### Selecting a crystal by volume per atom from a set of crystals of space group R-3m

Which of 11 crystals of space group R-3m has a volume per atom of 24.849 Å³, to within 0.900 Å³? We calculate the volume per atom for one candidate at a time, using PBE+D3(BJ) in the unnamed code. Each candidate is listed below together with its mean atomic mass, which is known beforehand.

| candidate | mean atomic mass (u) |
|---|---|
| HgPbI4 | 152.56 |
| Nb2Mo2O11 | 36.91 |
| SnSb2O4 | 60.89 |
| AlAuBr4 | 90.59 |
| Bi3SbTe6 | 151.43 |
| AlAuCl4 | 60.96 |
| Ga2TeSe2 | 85.00 |
| CdPbI4 | 137.87 |
| ZnPbI4 | 130.03 |
| AlAuI4 | 121.93 |
| MnBi2Te4 | 140.47 |

The search is guided by a trend seen in earlier results for crystals of space group R-3m. In these, the ones with a higher mean atomic mass mostly have a larger volume per atom as well.

The search opens with MnBi2Te4, whose volume per atom is 30.534 Å³. This is too high, so we turn to a crystal with a lower mean atomic mass: AlAuI4, whose mean atomic mass is 121.93 u. It gives 31.020 Å³. With AlAuI4 the value moved the wrong way, which shows that the mean atomic mass is not the only thing that matters. We carry on. We are above the target and therefore move to a lower mean atomic mass. For AlAuBr4, at 90.59 u, we find 25.092 Å³. With this result the search ends, since the crystal matches the target of 24.849 Å³.